# Setting the mean nearest-neighbour distance of ZrN (rock salt) by adjusting the strain along [110] under uniaxial stress

The aim is to find the strain along [110] under uniaxial stress giving ZrN (rock salt) a mean nearest-neighbour distance of 2.2744 Å, accurate to 0.0009 Å. Each run is a PBEsol calculation in VASP. The runs are restricted to -2.4, -1.6, -0.8 and 0 %. No other settings can be used.

We start at −2.4 %, which gives 2.2642 Å. As stretching a crystal usually moves its atoms apart, and the result so far is too low, −0.8 % is tried next. It yields 2.2728 Å. The direction was right but the step too short. A run further on, at 0 %, gives 2.2773 Å. Since −0.8 % and 0 % are next to each other among the settings and the target of 2.2744 Å lies between their results, there is nothing further to try. Neither is within the tolerance. The nearer result is 2.2728 Å, for −0.8 %, and a straight line between the two reaches the target at about −0.52 %.